# Selecting crystals of two elements by volume per atom

We calculate the volume per atom of 14 crystals of two elements one after the other with RPBE+D3 in VASP, until a value lies within 0.9 Å³ of 7.7 Å³.

The mean atomic mass of each candidate, known beforehand, is listed here.

| candidate | structure | mean atomic mass (u) |
|---|---|---|
| TiSe2 | CdI2 type | 69 |
| TlBi2 | P6/mmm | 207 |
| GaF | P4/mmm | 44 |
| GaAs | wurtzite | 72 |
| LiH | CsCl type | 4 |
| Cu2O | Pn-3m | 48 |
| TiO2 | C2/m | 27 |
| Nb2N | P-3m1 | 67 |
| GaF | zinc blende | 44 |
| MgO2 | Pa-3 | 19 |
| MnSn2 | I4/mcm | 97 |
| BN | R3m | 12 |
| PbSe | rock salt | 143 |
| Eu2O3 | P-3m1 | 70 |

Within crystals of two elements, earlier results link a higher mean atomic mass to a larger volume per atom in most cases. Candidates are chosen with this in mind.

1. The first candidate is Eu2O3, with a volume per atom of 14.8 Å³.
2. Since the value is above the target, the next candidate has a lower mean atomic mass: MgO2 at 19 u, giving 9.8 Å³.
3. Above target, so the search moves to LiH, with a lower mean atomic mass (4 u), and obtains 7.4 Å³.

This crystal meets the target of 7.7 Å³, and the search stops here.